# A crystal with a chosen band gap among crystals of space group Cm

We look for a crystal among 10 crystals of space group Cm with a band gap of 2.335 eV. A result within 0.100 eV counts. Each candidate is calculated on its own with mBJ in VASP. The crystal structures were relaxed with PBE before these calculations. The table below gives the known mean atomic mass of every candidate.

| candidate | mean atomic mass (u) |
|---|---|
| AlGaInP3 | 50.74 |
| Zn2HgO3 | 63.22 |
| Mg3Zn2Cd3Se3S5 | 58.63 |
| ZnCd2Te3 | 112.17 |
| Zn2GaIn3O8 | 48.07 |
| AlGaIn2S6 | 51.87 |
| AlGa6As5P2 | 62.99 |
| GaIn5Sb2As3P | 95.26 |
| Y3AlO6 | 38.97 |
| Mg4CdO5 | 28.96 |

Among crystals of space group Cm, a higher mean atomic mass mostly goes with a smaller band gap. This is known from earlier results. It guided my choice.

We start with AlGa6As5P2. The result is 1.720 eV.

Since the result is too low, we look for a lower mean atomic mass. AlGaInP3 has 50.74 u. Its result is 1.911 eV.

The value is too low, so the next crystal needs a lower mean atomic mass. We try Y3AlO6 (38.97 u) and get 5.342 eV.

The last two results give a linear estimate of about 49.29 u for the mean atomic mass. Among those left, Zn2GaIn3O8 is nearest, at 48.07 u. It gives 2.385 eV.

This result is within the tolerance, so the search is over. This is the crystal we wanted.